**A screen of crystals of space group R-3m for a chosen maximum zone-centre phonon frequency without LO shift**

The question was which of 15 crystals of space group R-3m had a maximum zone-centre phonon frequency without LO shift of 662.68 cm⁻¹, within 30.00 cm⁻¹. We calculated the maximum zone-centre phonon frequency without LO shift one candidate at a time, with LDA in SIESTA 5.4.2.

The mean atomic mass did not need calculating. It was known for all candidates, as follows.

```
candidate  mean atomic mass (u)
ZnPbS2                    84.17
Ga2TeS                    74.78
AlSiSe                    44.68
NaN3                      16.25
CsCd4P3                   84.43
Mg2ZnCdO4                 36.30
MgCdS2                    50.21
Zn3CdCl8                  49.35
Sb2Te3                   125.26
CdPbTe2                  143.70
CdGeN2                    53.26
MgHgS2                    72.25
InAuO2                    85.95
Ga3Pb2S2                  98.24
Bi2Te2S                  141.04
```

The choice followed earlier results for crystals of space group R-3m. In these, the maximum zone-centre phonon frequency without LO shift was mostly lower where the mean atomic mass was higher. First came CsCd4P3. Its maximum zone-centre phonon frequency without LO shift was 292.01 cm⁻¹. The value fell short, so we moved to a lower mean atomic mass. MgCdS2, at 50.21 u, gave 397.17 cm⁻¹. The result was below the target. We chose Mg2ZnCdO4, whose mean atomic mass was lower at 36.30 u. It gave 632.86 cm⁻¹. This was the one. It met the target of 662.68 cm⁻¹, and the search ended after three runs.